# Finding the pressure that gives ScAlGa2N4 (P3m1) a desired lattice parameter c

At which pressure does the lattice parameter c of ScAlGa2N4 (P3m1) come to 10.31 Å, within a tolerance of 0.01 Å? To answer this, a series of PET-OMAD-S calculations was run in UPET 0.3.1. Calculations are available only at 0, 4, 8 and 16 GPa, so the answer can be given only in terms of these settings.

The first run, at 16 GPa, gives 10.18 Å. It is established that pressure usually shortens the lattice parameters. As the value found up to this point is too low, the search continued at 8 GPa, where the calculation gave 10.31 Å. This lies within the tolerance of the target, and the search therefore ends here.